For Ta2O5 (Cmmm), the strain along [100] under uniaxial stress that gives a band gap of 2.038 eV within 0.005 eV is determined with PBEsol, using VASP 6.6.1. No settings other than -0.8, 0, +0.8 and +1.6 % can be used for runs.

A first run is made at 0 % and gives 2.103 eV. The value exceeds the target. Since the direction is not known from a single run, a second run is made at −0.8 %, giving 2.141 eV. A linear estimate from the last two runs places the target at about +1.37 %. The run is made at +1.6 %, the nearest available setting, and gives 2.038 eV. This is within the tolerance, and the search ends after three runs.